For Pt3Sn (Cu3Au type), the pressure is sought at which the entropy at 298 K equals 41.68 J/(K·mol of atoms) within 0.20 J/(K·mol of atoms). All runs use PET-OMAD-S in UPET 0.3.1. Runs exist for 0, 3, 6, 9 and 12 GPa only.

The search begins at 0 GPa, with a result of 43.32 J/(K·mol of atoms). Too high a value at the very first setting, which lies at one end of the range, leaves settings on one side only. Of these, 3 GPa is tried next and gives 42.20 J/(K·mol of atoms).

The direction was right but the step too small. At 6 GPa, further on, the result is 41.08 J/(K·mol of atoms). The target of 41.68 J/(K·mol of atoms) lies between the results for the neighbouring settings 3 GPa and 6 GPa, but neither result is within the tolerance. The closest is 3 GPa, with 42.20 J/(K·mol of atoms). A straight line between the two results reaches the target at about 4.4 GPa.

For reference, the runs appear here in the order in which they were made.

| pressure (GPa) | entropy at 298 K (J/(K·mol of atoms)) |
|---|---|
| 0 | 43.32 |
| 3 | 42.20 |
| 6 | 41.08 |